# Matching a set minimum direct gap: survey of crystals that contain phosphorus

Which of 10 crystals that contain phosphorus has a minimum direct gap of 6.58 eV, within 0.20 eV? Candidates are calculated one by one, using HLE16 in VASP 6.6.1. Before these calculations, all structures had been relaxed using HSE06. Each candidate's mean atomic mass is known in advance, as shown here.

\begin{tabular}{lrr}
\hline
candidate & structure & mean atomic mass (u) \\
\hline
GaBAsP & Pmm2 & 47 \\
Al3Ga3Sb2As3P & Cm & 66 \\
Ba4P2O & Cmce & 90 \\
Li6PBrO5 & F-43m & 18 \\
AlGa2As2P & Imm2 & 58 \\
SrZn2P2 & P-3m1 & 56 \\
InP & wurtzite & 73 \\
GaInAsP & Pmm2 & 73 \\
Li6PClO5 & F-43m & 14 \\
AlGaAsP & Pmm2 & 51 \\
\hline
\end{tabular}

Past results for crystals that contain phosphorus suggest that a higher mean atomic mass mostly means a smaller minimum direct gap, and this is used to guide the search.

First candidate: GaInAsP, giving a minimum direct gap of 0.73 eV. The value falls short of the target. We therefore moved to Li6PBrO5, whose mean atomic mass is lower at 18 u, and obtained 6.82 eV. Being too high, this points towards a higher mean atomic mass. The candidate GaBAsP, with a mean atomic mass of 47 u, gives 1.11 eV. Outcome: no match found. The guiding rule, taken together with the results so far, places the mean atomic mass of the required crystal between 18 u and 47 u. No untried candidate lies in that interval. Closest result recorded: Li6PBrO5, with 6.82 eV.